Problem: at which strain along [1-100] under uniaxial stress does the density of Hf5GaSn3 (P6_3/mcm) reach 11.765 g/cm³, within 0.004 g/cm³? Calculations with MACE-MPA-0 in MACE 0.3.16 answer this. The calculations are restricted to the settings -1.5, -1, -0.5 and 0 %.

The first run, at -1.5 %, gives 11.793 g/cm³. With the value too high, the next setting is chosen on the side indicated by physics: stretching a crystal usually lowers its density. This gives -0.5 %, with the result 11.739 g/cm³. A line through the last two points meets the target at about -0.98 %. The run at -1 %, the nearest setting, yields 11.766 g/cm³. The deviation from the target 11.765 g/cm³ is within the tolerance. The search ends here.